The ionisation energy of HgCdTe2 (P3m1) as a function of thickness of a film with (11-20) faces

Goal: an ionisation energy of 5.35 eV for HgCdTe2 (P3m1), within 0.01 eV, by choice of thickness of a film with (11-20) faces. The runs are done with PBE in GPAW 26.7.0. Only the settings 4.7, 7, 9.4 and 11.7 Å are available for runs.

We start at 4.7 Å and obtain 5.40 eV.

The first result, taken at an end of the range, was too high. This leaves only one direction open. Running with 9.4 Å gives 5.26 eV.

The target is bracketed by 4.7 Å and 9.4 Å. A run at 7 Å gives 5.34 eV.

The deviation from the target of 5.35 eV is within the tolerance, so no further runs are needed.